For TaMoSeS3 (P-3m1), the strain along [11-20] under uniaxial stress is sought at which the density equals 6.66 g/cm³ to within 0.01 g/cm³. The calculations employ PBE+D3(BJ) and were run in VASP. The runs are restricted to -1.2, 0, +1.2 and +2.4 %, and no other settings are available.

The initial run was made at -1.2 % and produced 6.76 g/cm³.

It is established that stretching a crystal usually lowers its density. Given that the value so far is too high, the next setting to examine is +1.2 %, and its result is 6.66 g/cm³.

The tolerance is met, and the search is accordingly closed.